**Strain along [001] under uniaxial stress required for a given density of Ru12WMo3 (Pmm2)**

Calculations with PET-OMat-S in UPET 0.3.1 were used to establish at which strain along [001] under uniaxial stress the density of Ru12WMo3 (Pmm2) comes to 12.305 g/cm³, with a tolerance of 0.008 g/cm³. No settings other than -3, -2, -1 and 0 % are accessible in the calculations.

The search was started at 0 %, where a value of 12.258 g/cm³ was obtained. As the result is too low and stretching a crystal usually lowers its density, the search was moved accordingly. With −1 %, 12.308 g/cm³ was obtained.

This lies within the tolerance, and the search was completed. Interpolation between the runs indicates that exactly 12.305 g/cm³ would be reached at about −0.94 %.